### Screening crystals of four elements for a given band gap

Using r2SCAN in VASP 6.6.1, the band gap is calculated for candidates from a set of 11 crystals of four elements, one after another, until one reaches 4.745 eV within 0.080 eV. The following table gives the known mean atomic mass of every candidate.

```
candidate    structure  mean atomic mass (u)
Hf2VPtSi4           Pm                    89
CdAg2SnSe4        Ama2                    95
Co3NiRuSi10         Cm                    41
Al2In2BiAs3         Pm                    90
Si6GeSnO16          C2                    26
ZnHgTeSe          Pmm2                   118
Ta4V6GaSi        P-3m1                    94
Mg8TeSe3S4        P3m1                    43
Al3GaSb3P           Pm                    68
TaNbCN             P-6                    75
Li5GaTeN2       P4/mmm                    29
```

In earlier results for crystals of four elements, those with a higher mean atomic mass mostly had a smaller band gap. The search relies on this trend when choosing candidates. The search begins with Al3GaSb3P, and the calculation gives 0.728 eV. The value falls short of the target. The next choice is Si6GeSnO16, which has a lower mean atomic mass of 26 u, and the calculation gives 4.730 eV. This crystal meets the target of 4.745 eV within the tolerance, and the search ends after two runs.